Task: find the shear strain between [001] and [110] at which the band gap of LiBr (rock salt) reaches 4.786 eV, within 0.009 eV. Calculations with PBEsol in VASP answer this. The available settings are 0, +1.8, +3.6 and +5.4 %, and nothing in between can be run.

At +1.8 %, the first result is 4.919 eV.

Too high so far. With a single point the direction is unknown, so 0 % is tried next, giving 4.975 eV.

By a linear estimate, the target lies near +6.1 %. The next run uses the nearest setting, +5.4 %, and returns 4.788 eV.

Here the search ends, since the result is within the tolerance.